The question is which of 11 crystals of space group Pnma has a formation energy of -1.566 eV/atom, within 0.080 eV/atom. I calculate the formation energy with PBE+D3(BJ) in CP2K 2026.2, one candidate at a time.

The table below lists the volume per atom of each candidate from earlier calculations.

```
candidate	volume per atom (Å³)
Li2HIO	18.312
SrInGe	26.704
Sb2Te3	32.522
SrGaIn	26.339
CdSnO3	12.662
Rb3LiGe4	31.502
SrInPb	31.846
BiSI	30.174
AlHO2	7.363
SrInSn	30.246
BaCl2	29.922
```

Among crystals of space group Pnma, a larger volume per atom mostly goes with a higher formation energy, according to earlier results. That guides which candidate I try. My first calculation is for Sb2Te3 and gives -0.070 eV/atom. Since the result lies above the target, I pick Li2HIO, whose volume per atom is smaller at 18.312 Å³. It gives -1.563 eV/atom. It falls within the tolerance, so this crystal is the one, found after two runs.